We determine the biaxial strain in the (001) plane at which SnF4 (I4/mmm) has a minimum direct gap of 5.781 eV. The tolerance is 0.006 eV. Calculations use HSE06@PBE as implemented in GPAW. Before computing these properties, we relaxed each structure with r2SCAN+D3(BJ). Calculations are available only at -1.6, -0.8, 0, +0.8 and +1.6 %.

We start at +0.8 %. This gives 5.665 eV. This value is too low. One run does not show the direction, so we try -0.8 %. It gives 5.732 eV. We draw a straight line through the last two results. It reaches the target at about -1.97 %. At -1.6 %, the nearest option, we obtain 5.777 eV. With this result inside the tolerance, the search stops.

The following table records each run in the sequence in which it was carried out.

```
strain (%)  minimum direct gap (eV)
0.8                           5.665
-0.8                          5.732
-1.6                          5.777
```